Which of 15 crystals that contain potassium had a density of 1.13 g/cm³, within 0.20 g/cm³? To find out, we calculated the density of one candidate at a time, using r2SCAN+D4 in the unnamed code.

The mean atomic mass of each candidate was known beforehand and is listed below.

```
candidate,mean atomic mass (u)
KN3 (I4/mcm),20.3
K2BaSi4 (Ima2),46.8
KBiO2 (P4mm),70.0
KClO3 (P2_1/m),24.5
KAuS (Cmcm),89.4
RbK5S6 (Amm2),39.4
KMg2InS4 (I-42m),41.3
KBeN (Cmce),20.7
K4Br3Cl (Im-3m),53.9
KP3 (I4/mcm),33.0
K3SI (R3),55.3
KAg2AsO4 (I-42m),49.2
KClO3 (R3m),24.5
KCl (rock salt),37.3
KNa2AgO2 (I4mm),37.5
```

Among crystals that contain potassium, a higher mean atomic mass had mostly gone together with a higher density in earlier results. This pattern helped us decide which candidate to try.

We started with KMg2InS4. Its density was 2.78 g/cm³.

Too high. We moved to a crystal with a lower mean atomic mass and chose KBeN, at 20.7 u. Its result was 2.57 g/cm³.

This was too high, so next we chose a crystal with a lower mean atomic mass: KN3, whose mean atomic mass is 20.3 u. It gave 1.22 g/cm³.

That was close enough: KN3 gave 1.22 g/cm³. We needed three runs to find it.